The question is at which pressure the volume per atom of BeSO4 (I-4) reaches 9.83 Å³, within 0.10 Å³. Calculations with r2SCAN in GPAW answer it. Each run must use one of the settings 0, 4, 8, 12 and 16 GPa.

The search starts at 0 GPa. The value there is 11.74 Å³.
The result up to now is too high. The relevant fact is that pressure lowers the volume per atom. This points toward 4 GPa. At 4 GPa the value is 10.60 Å³.
The last two runs define a straight line. It meets the target at about 6.7 GPa. At 8 GPa, the nearest setting, the value is 9.85 Å³.
The tolerance is met. The search is complete after three runs.